Among 13 crystals of space group Amm2, which has a formation energy of -2.07 eV/atom? We accept a deviation of 0.10 eV/atom. The formation energy comes from r2SCAN calculations in the unnamed plane-wave code, one candidate at a time. Earlier calculations give the mean nearest-neighbour distance of each candidate:

| candidate | mean nearest-neighbour distance (Å) |
|---|---|
| YScInN3 | 2.17 |
| Ta3VO10 | 1.81 |
| ScZrAgHg5 | 2.98 |
| LiMg14Hf | 3.09 |
| KLuTi2O6 | 1.99 |
| WMoSi2Ge2 | 2.62 |
| Hf2Co4SiGe3 | 2.37 |
| ZrTi2WSi8 | 2.51 |
| CaTi2PbTeO5 | 2.04 |
| Al4SiSnO10 | 1.82 |
| MgGeSnO5 | 1.93 |
| V2CrRh5 | 2.63 |
| NbW2CN2 | 2.18 |

Earlier results on crystals of space group Amm2 show mean nearest-neighbour distance and formation energy rising together in most cases. So a larger mean nearest-neighbour distance points to a higher formation energy.

1. First comes WMoSi2Ge2, with a result of -0.16 eV/atom.
2. The value is too high. Next comes MgGeSnO5, whose mean nearest-neighbour distance is smaller, at 1.93 Å. It gives -2.04 eV/atom.

This crystal fits. No further candidate is needed.